### Picking one of the crystals that contain antimony by its minimum direct gap

The task is to find which of 14 crystals that contain antimony has a minimum direct gap of 1.7 eV, within 0.1 eV. The minimum direct gap is calculated one candidate at a time with HSE06@PBE in GPAW 26.7.0. For the crystal structures, a relaxation with another method, PBEsol, was done first. The mean atomic mass of every candidate was known beforehand. Here it is:

| candidate | mean atomic mass (u) |
|---|---|
| PbSbS2Br (C2/m) | 95 |
| Ca4SbAsO (I4mm) | 53 |
| InCdSbS4 (I-4) | 68 |
| Al2SbAs (C222) | 63 |
| TaSbO5 (Pmma) | 55 |
| NaMgSb (P4/nmm) | 56 |
| Al5GaSb6 (Pm) | 78 |
| SbAsTe2S (Cm) | 97 |
| AlGa2Sb3 (Cm) | 89 |
| Ga4SbAsP2 (Pmm2) | 67 |
| Al2GaIn2Sb5 (Imm2) | 96 |
| AlGa2InSb4 (Pm) | 96 |
| KSbO2 (R-3m) | 48 |
| Sr2GaSbO6 (P4/mbm) | 46 |

Among crystals that contain antimony, a higher mean atomic mass has mostly gone with a smaller minimum direct gap in earlier results. I used that to guide the choice. Starting with AlGa2InSb4, the calculated minimum direct gap is 0.9 eV. The result is below the target. I therefore moved to a crystal with a lower mean atomic mass, namely Ga4SbAsP2 (67 u), which gives 1.1 eV. Since the value falls short, the next candidate is KSbO2, whose mean atomic mass of 48 u is lower. The result is 2.5 eV. From a linear estimate based on the last two results, a mean atomic mass of about 59 u is needed. Among the remaining crystals NaMgSb, at 56 u, is nearest to that. It gives 1.7 eV. That is close enough to 1.7 eV, so the search stops with this crystal.